This page tracks a search for the biaxial strain in the (100) plane that brings the band gap of KLaSn2O6 (P4/mmm) to 1.498 eV within 0.030 eV, with each run done in SIESTA 5.4.2 at the PBEsol+D3 level. These calculations start from structures that had already been relaxed with PBEsol. Because runs can only be done at -1.6, -0.8, 0, +0.8 and +1.6 %, the question has to be settled at one of these settings.

Starting from −0.8 %, the result is 1.371 eV. That is below the target. To see which way the value moves, we also ran at +0.8 % and obtained 1.112 eV.

Fitting a straight line through the two most recent results gives about −1.58 %, and the nearest setting, −1.6 %, yields 1.490 eV. That is close enough to the target of 1.498 eV, and no further runs are needed.

The table below lists every run described above, in the order they were carried out.

```
strain (%)  band gap (eV)
−0.8                1.371
0.8                 1.112
−1.6                1.490
```